There are 10 candidates, all crystals that contain carbon. The goal is a band gap of 0.33 eV, with a tolerance of 0.03 eV. Calculations use LDA in FLEUR, one crystal at a time. The structures were relaxed beforehand with PBE+D3(BJ).

The table below gives the known mean atomic mass of each candidate.

| candidate | structure | mean atomic mass (u) |
|---|---|---|
| TaSbC2 | R3m | 81.7 |
| Hf2CS2 | I4/mmm | 86.6 |
| WTeC | Cmc2_1 | 107.8 |
| Ti2CO2 | I-4m2 | 27.9 |
| Nb2CS2 | P-3m1 | 52.4 |
| NbSbC2 | R3m | 59.7 |
| GeC | P6_3/mmc | 42.3 |
| VBiC2 | R3m | 71.0 |
| Si2CO2 | I-4m2 | 20.0 |
| BaGeCO | P3m1 | 59.5 |

Among crystals that contain carbon, a higher mean atomic mass mostly goes with a smaller band gap. Earlier results show this. The choice of candidate follows it.

Hf2CS2 is calculated first. It gives 0.00 eV.

The value lies below the target. A candidate with a lower mean atomic mass is needed. VBiC2, at 71.0 u, gives 0.19 eV.

Linear estimate for the mean atomic mass: about 59.5 u. Nearest remaining candidate: BaGeCO, at 59.5 u. Result: 0.35 eV.

This crystal meets the target of 0.33 eV. The search stops.